The question here is which pressure brings the lattice parameter c of Sr2TiSnO6 (P4/mmm) to 3.9773 Å within 0.0030 Å. It is answered with vdW-DF-cx calculations in SIESTA 5.4.2. At settings other than 0, 2.5, 5 and 7.5 GPa, no runs could be done.

The search begins at 0 GPa, and the result there is 4.0170 Å. Up to this point the value was too high. It is known that pressure usually shortens the lattice parameters, so the search moved to 2.5 GPa and obtained 3.9964 Å. From a straight line through the last two runs, the target should be reached near 4.8 GPa. The run at 5 GPa, the nearest available setting, gives 3.9773 Å. This meets the target within the tolerance, which ended the search.